**Target in-plane stress of Sn (diamond) and the biaxial strain in the (001) plane that yields it**

Using tblite 0.8.0 with GFN1-xTB, we locate the biaxial strain in the (001) plane at which Sn (diamond) reaches an in-plane stress of 0.54 GPa to within 0.06 GPa. The available settings are limited to -1, -0.5, +0.5 and +1 %.

The first run, at +0.5 %, gives 0.29 GPa.

The current value is too low. Since more stretching needs more tensile stress, the next run uses +1 % and gives 0.57 GPa.

This satisfies the tolerance, and the search concludes.